# A target minimum direct gap among films that contain gallium

Question: which of 10 films that contain gallium has a minimum direct gap of 2.449 eV, within 0.040 eV? The minimum direct gap is calculated with r2SCAN in VASP, one candidate at a time. The mean nearest-neighbour distance of every candidate is known from earlier calculations and listed below.

| candidate | crystal structure | film | mean nearest-neighbour distance (Å) |
|---|---|---|---|
| GaIn2P3(010) | Imm2 | 18.2 Å | 2.43 |
| Ga5Sb2As2P(11-20) | R3m | 4.1 Å | 2.43 |
| Al2GaInSb4(010) | Cm | 4.4 Å | 2.64 |
| AlGa4As5(11-20) | R3m | 4.0 Å | 2.39 |
| Ga3In2Sb5(100) | Imm2 | 8.9 Å | 2.69 |
| LiGaO2(100) | Pna2_1 | 8.1 Å | 1.81 |
| Ga2Te5(100) | I4/m | 11.8 Å | 2.67 |
| GaInTeS2(010) | Imm2 | 15.0 Å | 2.41 |
| Ga4InP5(010) | Cm | 3.9 Å | 2.30 |
| Ga2InP3(110) | Cmc2_1 | 7.7 Å | 2.36 |

The choice is guided by earlier results for films that contain gallium: a larger mean nearest-neighbour distance has mostly come with a smaller minimum direct gap.

First up is Ga5Sb2As2P(11-20), at 1.828 eV.

The result is too low. Next comes Ga2InP3(110), whose mean nearest-neighbour distance is smaller (2.36 Å). It gives 2.235 eV.

Linear estimate: a mean nearest-neighbour distance of about 2.32 Å. Nearest remaining candidate Ga4InP5(010) (2.30 Å), result 2.356 eV.

Since the result falls short of the target, the next candidate is chosen with a smaller mean nearest-neighbour distance. This is LiGaO2(100), with a mean nearest-neighbour distance of 1.81 Å, and its calculation yields 2.461 eV.

With this result the search has found its crystal, after four runs.